This memo describes a search for the share of O replaced by Se at which CaO (rock salt) has a bulk modulus of 51 GPa, with a tolerance of 2 GPa. The calculations use PBEsol in VASP. Only the following settings can be evaluated: 0, 25, 50, 75 and 100 %.

An initial run is made at 75 % and gives 57 GPa.

The result lies above the target. To establish the direction, a second run is carried out at 100 %, which yields 52 GPa.

This meets the tolerance, and the search is complete after two runs.